Selecting among films with (001) faces by ionisation energy

This section follows a search through 15 films with (001) faces for an ionisation energy of 4.6 eV, with a tolerance of 0.1 eV, where each candidate was calculated in turn with PBEsol in VASP. Known from earlier work, the mean nearest-neighbour distance of each candidate appears in the table below.

<table>
<tr><th>candidate</th><th>crystal structure</th><th>film</th><th>mean nearest-neighbour distance (Å)</th></tr>
<tr><td>ZrO2(001)</td><td>P2_1/c</td><td>7.8 Å</td><td>1.9973</td></tr>
<tr><td>PbSe(001)</td><td>–</td><td>9 Å, Pb at the surface</td><td>2.9552</td></tr>
<tr><td>AgAsO2(001)</td><td>C2</td><td>18.9 Å</td><td>1.8979</td></tr>
<tr><td>Sr3Pb2S5(001)</td><td>–</td><td>15 Å, Pb at the surface</td><td>2.8656</td></tr>
<tr><td>MgO(001)</td><td>rock salt</td><td>16.8 Å</td><td>2.1005</td></tr>
<tr><td>CdBiS2Cl(001)</td><td>Pnma</td><td>6.3 Å</td><td>2.5995</td></tr>
<tr><td>Sr3Mn2O5(001)</td><td>–</td><td>13 Å, Mn at the surface</td><td>2.2676</td></tr>
<tr><td>PtI2(001)</td><td>P2_1/c</td><td>10.0 Å</td><td>2.5968</td></tr>
<tr><td>NiWO4(001)</td><td>P2/c</td><td>4.9 Å</td><td>1.8236</td></tr>
<tr><td>LaNbO4(001)</td><td>I4_1/a</td><td>5.8 Å</td><td>1.9395</td></tr>
<tr><td>KI(001)</td><td>rock salt</td><td>7.0 Å</td><td>3.4677</td></tr>
<tr><td>Ta2O5(001)</td><td>C2/c</td><td>8.0 Å</td><td>1.8475</td></tr>
<tr><td>Bi2O3(001)</td><td>P-42_1c</td><td>11.1 Å</td><td>2.1269</td></tr>
<tr><td>TiGe2O6(001)</td><td>C2</td><td>5.8 Å</td><td>1.7209</td></tr>
<tr><td>NaTaO3(001)</td><td>Pnma</td><td>8.2 Å</td><td>1.9989</td></tr>
</table>

Since earlier results for films with (001) faces mostly pair a larger mean nearest-neighbour distance with a lower ionisation energy, candidates were chosen with this in mind. For Bi2O3(001), the first candidate, the calculated ionisation energy is 6.6 eV. The value is too high, which points to a crystal with a larger mean nearest-neighbour distance, and PbSe(001), whose mean nearest-neighbour distance is 2.9552 Å, yields 4.6 eV. The value is close enough to 4.6 eV to identify this crystal as the one sought, after two runs.